# Finding the pressure that gives Li2BiSbS4 (Pmma) a target lattice parameter c

Runs with PET-OMAD-S in UPET 0.3.1 are to find the pressure at which the lattice parameter c of Li2BiSbS4 (Pmma) is 11.01 Å, within 0.01 Å. Runs are possible only at 0, 0.5, 1 and 1.5 GPa.

Run 1, at 0 GPa, gives 11.04 Å. The value is too high. Since pressure usually shortens the lattice parameters, the next setting is 1 GPa, which gives 10.98 Å.

A straight line through the last two runs reaches the target near 0.50 GPa. The nearest available setting is 0.5 GPa, which gives 11.01 Å. The target of 11.01 Å is met within tolerance, so the search stops here.